At which strain along [100] under uniaxial stress does the minimum direct gap of SiO2 (rutile) reach 7.187 eV, within 0.005 eV? Calculations with HSE06@PBE in GPAW are used to answer this question. The geometries were not optimised in these calculations but taken from an earlier relaxation with PBE. Calculations are available only at the following settings: -1, -0.5, 0, +0.5 and +1 %.

An initial run is made at 0 %, and it gives 7.160 eV.

This is too low, and a single run does not show which way to go, so a second run is made at -0.5 %. It gives 7.187 eV. The result falls within the tolerance, which concludes the search.